In this exercise, we look for the pressure at which Sn (bcc) has a Fermi velocity of 15.354 ×10⁵ m/s, to within 0.040 ×10⁵ m/s. The calculations use PBEsol in GPAW 26.7.0. Keep in mind that runs exist for 0, 1.5, 3 and 4.5 GPa only.

The calculation at 4.5 GPa comes out at 15.828 ×10⁵ m/s. Our first run sat at the end of the range of settings, and its value came out too high. Only settings on one side remain, so we try 3 GPa next, which gives 15.598 ×10⁵ m/s. Drawing a straight line through the last two results, we expect the target at about 1.4 GPa. We run at the closest available setting, 1.5 GPa, and get 15.333 ×10⁵ m/s. This lies within the tolerance of the target, so no further runs are needed.